The task: find the biaxial strain in its plane at which ZnCdCl4 (single layer) has a mean nearest-neighbour distance of 2.518 Å, to within 0.001 Å. Each run is a PET-MAD-S 1.6 calculation in UPET. The choice is limited to 0, +1, +2 and +3 %, the only settings at which runs can be made.

At 0 %, the first result is 2.507 Å. Because stretching a crystal usually moves its atoms apart, a value that is too low points to +1 %. That run gives 2.511 Å. Draw a straight line through the last two results: it hits the target near +2.7 %. The nearest setting we can use is +3 %, and it gives 2.518 Å. This is within the tolerance, so the search stops here.